### A set shear modulus sought among crystals of three elements

The question was which of 12 crystals of three elements came to a shear modulus of 70.1 GPa, within 4.0 GPa. Candidates were calculated one after the other with PBEsol in VASP 6.6.1.

Values of volume per atom from earlier calculations, one per candidate:

| candidate | structure | volume per atom (Å³) |
|---|---|---|
| Al4RuOs3 | Im-3m | 13.4 |
| Ca2BrCl3 | Pm | 28.5 |
| Y3CuAu2 | P-3m1 | 21.7 |
| SnPb2S3 | I4/mmm | 25.0 |
| LuMg3Sc2 | P-3m1 | 23.4 |
| Sc3C2Br | P-3m1 | 15.4 |
| Ti2NCl | P-3m1 | 12.5 |
| B4BiP3 | Amm2 | 13.5 |
| BaWO3 | cubic perovskite | 13.0 |
| Sc3In2N5 | Immm | 11.8 |
| Mg6TeS5 | P3m1 | 24.1 |
| NaNO3 | R-3c | 12.4 |

Among crystals of three elements, a larger volume per atom had mostly gone with a lower shear modulus in earlier results. The search was steered by this.

Run 1 was on Al4RuOs3. The shear modulus came to 123.5 GPa.

Too high, so a crystal with a larger volume per atom was taken next: Y3CuAu2 (volume per atom 21.7 Å³). It gave 35.1 GPa.

Since the value was too low, the next candidate needed a smaller volume per atom. Sc3C2Br, at 15.4 Å³, was run and gave 71.4 GPa.

The value fell within the tolerance, so the search ended with this crystal.